The aim here is to find the biaxial strain in the (001) plane at which FeAs (Pnma) has an in-plane stress of 2.0 GPa, within 0.4 GPa. The in-plane stress was calculated with MACE-MPA-0 in MACE. The setting can take only the values -1.6, -0.8, +0.8 and +1.6 %, and no other values were available for the calculations.

A first run at -1.6 % gives -4.7 GPa. Our value is too low. We know that more stretching needs more tensile stress, so the next setting to try is -0.8 %, and it yields -2.2 GPa. A straight line through the last two runs reaches the target at about +0.54 %. The nearest available setting is +0.8 %, which gives 1.9 GPa. This value is close enough to the target of 2.0 GPa, and no further runs are needed.